Using VASP 6.6.1 with r2SCAN, I searched for the pressure at which the band gap of ScGe3H3O6 (R3m) comes to 2.038 eV, within 0.010 eV. The runs are limited to the following settings: 0, 1.5, 3 and 6 GPa.

First run at 0 GPa: 2.227 eV. First run: an extreme setting, and the value is too high. There is nothing further out in that direction, so the search moves the other way. 3 GPa gives 2.041 eV. This one is inside the tolerance, and the search ends with two runs.